Runs with r2SCAN in VASP determine at which biaxial strain in the (010) plane the density of SiC (Pmm2) equals 3.034 g/cm³, within 0.008 g/cm³. The available runs cover -1.2, 0, +1.2 and +2.4 % and no other settings.

At 0 %, the first calculation yields 3.133 g/cm³. The value so far is too high. Since stretching a crystal usually lowers its density, the search moves to +2.4 %, which gives 3.031 g/cm³. That is within the tolerance, which ends the search after two runs. To reach exactly 3.034 g/cm³, interpolation between the runs suggests a setting of about +2.33 %.